**Share of K replaced by Li required for a target lattice parameter a of KI (rock salt)**

Calculations with PET-OMAD-S in UPET determine the share of K replaced by Li at which the lattice parameter a of KI (rock salt) comes to 6.0466 Å, within 0.0800 Å. The choice of setting is restricted to 0, 25, 50, 75 and 100 %.

The search begins at 75 %, giving 6.3042 Å. This is too high, and one run does not show which way to go, so a second run follows at 25 %. It gives 6.8150 Å. The change went the wrong way. At 100 %, on the other side, the result is 5.8984 Å. Between the neighbouring settings 75 % and 100 %, the results pass the target 6.0466 Å without either coming within the tolerance. Setting 100 % comes closest, with 5.8984 Å. By linear interpolation the target would be reached at about 91 %.